**The Debye temperature of crystals of two elements and the choice of a candidate**

Here the task is to find, among 10 crystals of two elements, a crystal with a Debye temperature of 327.0 K, within 10.0 K. The Debye temperature is calculated in MACE 0.3.16 with MACE-MPA-0, candidate by candidate.

The table below lists the mean nearest-neighbour distance of each candidate, taken from calculations made earlier.

| candidate | mean nearest-neighbour distance (Å) |
|---|---|
| GeO2 (rutile) | 1.90 |
| NbAu (P4/nmm) | 2.87 |
| AuRh3 (Cu3Au type) | 2.77 |
| ScAg (CsCl type) | 2.98 |
| Hf8O13 (R-3) | 2.08 |
| RuMo3 (Fm-3m) | 2.70 |
| NiRu3 (Pmm2) | 2.61 |
| ThBi (Imma) | 3.34 |
| MgPd (CsCl type) | 2.75 |
| Mn3Co5 (P3m1) | 2.43 |

Among crystals of two elements, a larger mean nearest-neighbour distance has mostly gone together with a lower Debye temperature in earlier results, and the choice of candidates follows this trend.

ThBi is taken first, with a result of 121.0 K. Too low a result calls for a smaller mean nearest-neighbour distance. The choice falls on NbAu, whose mean nearest-neighbour distance is 2.87 Å, and it gives 208.6 K. A straight line through the last two results suggests a mean nearest-neighbour distance near 2.23 Å. Hf8O13, at 2.08 Å, is the nearest remaining candidate and yields 265.8 K. The result is too low. The next candidate therefore has a smaller mean nearest-neighbour distance: GeO2, at 1.90 Å, which gives 721.5 K. Across four runs, the search narrowed the mean nearest-neighbour distance of the wanted crystal to the interval from 1.90 Å to 2.08 Å, as the results and the guiding rule require. The candidate list holds no untried crystal in that interval, and the search ends without a result. The closest value obtained was that of Hf8O13, 265.8 K.